### Using the share of Cl replaced by H to reach a given Young's modulus for NaCl (rock salt)

For NaCl (rock salt), which share of Cl replaced by H gives a Young's modulus of 43 GPa, to within 1 GPa? Calculations with PBE, run in Quantum ESPRESSO 7.5, will tell us. Calculations are possible at 0, 25, 75 and 100 %, but not at any setting in between.

A first run at 75 % yields 40 GPa. The value is too low. A second run, at 25 %, is needed to see which direction helps, and it gives 36 GPa. That moved the value away from the target. We therefore try the other side, at 100 %, and obtain 45 GPa. No available setting meets the target. The results for the neighbouring settings 75 % and 100 % bracket 43 GPa, yet both lie outside the tolerance. The best we can do is 100 %, which gives 45 GPa, and linear interpolation puts the target at roughly 90 %.